# Finding a suitable volume per atom among crystals that contain phosphorus

Here the question is which of 13 crystals that contain phosphorus reaches a volume per atom of 28.3 Å³, within 0.6 Å³. The candidates are calculated with PBEsol in VASP 6.6.1, one at a time.

For each candidate we already know the mean atomic mass, as the following table shows.

```
candidate   structure  mean atomic mass (u)
Al5P4N           Imm2                    27
Sn6As3P          R-3m                    97
BaNbPO2        P4/mmm                    59
YRu2P2         I4/mmm                    71
Ga2In2Sb3P       Amm2                    96
Al7GaP8           R3m                    32
ScGaP           P-62m                    49
Al2GaSbP2       I-4m2                    51
SrCdSn2P4         I-4                    70
SrAg4P2          R-3m                    83
CaLiNiP2        I-4m2                    34
AlSbAsP        Pmn2_1                    64
CaYPS          P4/mmm                    48
```

Among crystals that contain phosphorus, earlier results show a general pattern: where the mean atomic mass is higher, the volume per atom is mostly larger as well. This helps guide the search.

1. Our first choice is YRu2P2, and its volume per atom turns out to be 15.2 Å³.
2. Below the target: a higher mean atomic mass is needed, and Sn6As3P, at 97 u, gives 29.4 Å³.
3. A straight line through the last two results puts the target at a mean atomic mass of about 95 u. Of the remaining candidates, Ga2In2Sb3P comes nearest, with 96 u, and gives 29.2 Å³.
4. This is above the target. A lower mean atomic mass should help. SrAg4P2 has a mean atomic mass of 83 u, and its result is 19.0 Å³.

After four runs, it is worth taking stock. The rule behind the search, together with the values computed so far, places the wanted mean atomic mass between 83 u and 96 u. None of the candidates left to try has a value in that interval, so the search stops at this point. Of the crystals computed, Ga2In2Sb3P came closest, at 29.2 Å³.